Search over pressure for a target mean nearest-neighbour distance of Mg4CBr4 (I4/mmm)

Target: a mean nearest-neighbour distance of 2.5764 Å for Mg4CBr4 (I4/mmm), within 0.0030 Å. Parameter: pressure. Method: r2SCAN in VASP. Calculations are available only at the following settings: 0, 1.5, 3 and 6 GPa.

The first run, at 6 GPa, gives 2.5059 Å. The current result is too low. Since pressure usually brings the atoms closer together, the next run uses 3 GPa, on the side this indicates. It gives 2.5374 Å.

A straight line through the last two runs reaches the target at about -0.7 GPa. The nearest available setting is 0 GPa, which gives 2.5751 Å. The deviation from the target is within the tolerance, which ends the search.